Which of these 16 sheets that contain gallium has a band gap of 1.230 eV, within 0.080 eV? We find out by calculating one candidate after another with LDA in VASP 6.6.1. Here is the mean nearest-neighbour distance of each candidate, known from earlier calculations:

| candidate | form | mean nearest-neighbour distance (Å) |
|---|---|---|
| Ga8Te3SeS4 | single layer | 2.420 |
| Ga2TeS | single layer | 2.439 |
| GaTe | 2 layers | 2.521 |
| GaN | single layer | 1.823 |
| GaCuAsCl | single layer | 2.379 |
| Ga4TeSe2S | single layer | 2.407 |
| GaIn3Te2Se2 | 2 layers | 2.614 |
| GaInS2 | turned 180°, S over a hollow | 2.409 |
| GaSe | 4 layers | 2.423 |
| Ga8TeSe3S4 | single layer | 2.387 |
| Ga3TeSeS | single layer | 2.403 |
| Ga2TeSe2 | single layer | 2.585 |
| Ga4TeSeS2 | single layer | 2.402 |
| GaP | single layer | 2.222 |
| GaS | 2 layers | 2.309 |
| GaSb | single layer | 2.511 |

The choice is guided by earlier results for sheets that contain gallium, in which a larger mean nearest-neighbour distance mostly meant a smaller band gap.

We start with Ga2TeS, which gives 0.811 eV. Too low, so we go to a smaller mean nearest-neighbour distance: GaS (2.309 Å), which gives 1.982 eV. A linear estimate puts the required mean nearest-neighbour distance at about 2.392 Å. Among the remaining crystals Ga8TeSe3S4, at 2.387 Å, is nearest. Its result is 1.882 eV. The result is above the target, so we move to a larger mean nearest-neighbour distance. GaSe has 2.423 Å and gives 1.187 eV. This is the crystal that was sought, with a value matching 1.230 eV.